The question here is which share of Cu replaced by Ag brings the maximum zone-centre vibration frequency of CuCSN (R3m) to 2272.27 cm⁻¹, within 0.40 cm⁻¹. I ran HSE06 in the unnamed code to find it. The available runs cover 0, 33.3, 66.7 and 100 % and nothing in between.

The run at 100 % comes out at 2264.06 cm⁻¹. My first run used a setting at one end of the available range, and the value came out too low. That left only the settings on one side. I ran 33.3 % next, and it gave 2269.56 cm⁻¹. A straight line through the last two runs reaches the target at about 0 %. The nearest setting available is 0 %, which gives 2272.40 cm⁻¹. With 2272.40 cm⁻¹ at 0 %, the target is met after three runs.